The task is to find, among 11 crystals that contain tellurium, one whose volume per atom is 9.5 Å³, within 0.2 Å³. I calculate candidates one by one with PBEsol+D3 in GPAW 26.7.0. I start from the known mean atomic mass of the candidates, listed here.

| candidate | mean atomic mass (u) |
|---|---|
| Hg4Te2SeS (P-42m) | 146.07 |
| Zn3Te2Se (I-4m2) | 88.39 |
| InTe (C2/m) | 121.21 |
| Hg2TeS (P-4m2) | 140.21 |
| TeSO6 (R-3) | 31.96 |
| Cd3Te2Se (I-4m2) | 111.90 |
| Hg2TeS (P3m1) | 140.21 |
| Ga2TeSe (P3m1) | 86.50 |
| BiSbTe2Se (R3m) | 132.98 |
| GaInTe2 (R3m) | 109.94 |
| Ga2TeSe (R3m) | 86.50 |

Among crystals that contain tellurium, a higher mean atomic mass mostly goes with a larger volume per atom, according to earlier results. That guides which candidate I try. Hg4Te2SeS goes first, at 29.7 Å³. Since the result lies above the target, I pick TeSO6, whose mean atomic mass is lower at 31.96 u. It gives 9.4 Å³. This meets the target 9.5 Å³ within the tolerance, and the search ends with this crystal.